# Finding the biaxial strain in the (001) plane that gives Li2PtH6 (Fm-3m) the wanted minimum optical phonon frequency

Using PBEsol in Quantum ESPRESSO, we look for the biaxial strain in the (001) plane at which the minimum optical phonon frequency of Li2PtH6 (Fm-3m) equals 136.7 cm⁻¹ to within 3.0 cm⁻¹. Keep in mind that calculations are available only at 0, +1.2, +2.4 and +3.6 %, so the answer has to be one of these settings.

At 0 %, the first calculation yields 195.8 cm⁻¹. Result of the first run, at an extreme setting: too high. Settings on one side are therefore excluded, and +1.2 % is run next. It gives 177.4 cm⁻¹. Drawing a straight line through the last two results, we expect the target at about +3.9 %. The nearest setting we can use is +3.6 %, and it gives 136.0 cm⁻¹. That is close enough to the target of 136.7 cm⁻¹, and the search ends after three runs.